The aim is to find which of 13 films with (110) faces that contain tantalum has a surface energy of 2.238 J/m², within 0.060 J/m². The surface energy is calculated for one candidate at a time, with MACE-MPA-0 in MACE 0.3.16.

The mean nearest-neighbour distance of each candidate is known from earlier calculations. The following table lists these values.

```
candidate      crystal structure    film  mean nearest-neighbour distance (Å)
ZrTaC2(110)               P4/mmm   9.2 Å                               2.2223
TaNbRu2(110)              P4/mmm   8.7 Å                               2.6445
TaNbC2(110)               P4/mmm   6.6 Å                               2.1781
TaNbW3(110)                 I4mm   6.8 Å                               2.7205
TaNi2(110)                I4/mmm   6.7 Å                               2.5424
Ta5CoMo4(110)             P4/mmm   4.5 Å                               2.6187
TaMn2Al(110)             Heusler   8.4 Å                               2.5503
Ta2Ni3(110)               P4/nmm   8.9 Å                               2.5290
Hf2Ta3C5(110)             I4/mmm   4.5 Å                               2.1649
TaNbGa6(110)                Cmme   9.2 Å                               2.6362
Ta2O5(110)                  Cmmm  14.9 Å                               1.9242
Ta2RuW(110)               P4/mmm  11.2 Å                               2.7196
HfTaSi(110)                 Fmmm   8.9 Å                               2.6426
```

For films with (110) faces that contain tantalum, earlier results link mean nearest-neighbour distance and surface energy. Those with a larger mean nearest-neighbour distance mostly have a higher surface energy. This relation guides the choice.

The first calculation is for Ta2Ni3(110). It yields a surface energy of 1.973 J/m². Being below the target, this calls for a candidate with a larger mean nearest-neighbour distance. TaNbRu2(110), at 2.6445 Å, gives 2.163 J/m². A straight line through the last two points indicates a mean nearest-neighbour distance of about 2.6901 Å, and Ta2RuW(110), whose mean nearest-neighbour distance of 2.7196 Å is the nearest among the rest, returns 2.678 J/m². The search ended after three runs without a match. The results so far and the rule that guided the search place the wanted crystal at a mean nearest-neighbour distance between 2.6445 Å and 2.7196 Å. None of the untried candidates has a mean nearest-neighbour distance in that interval. The closest result was that of TaNbRu2(110), at 2.163 J/m².